At which strain along [100] under uniaxial stress does the transverse strain of AlAgSe2 (I-42d) reach 0.4 %, within 0.1 %? Calculations with PBEsol in the unnamed code answer this. Only the settings -2, -1, +1 and +2 % are available for runs.

The search starts at +2 %, with a result of -0.8 %. Here the value is too low, and a crystal that is stretched in one direction usually shrinks across it. This points to -1 % as the next setting, which yields 0.4 %. The result lies within the tolerance, and the search stops here.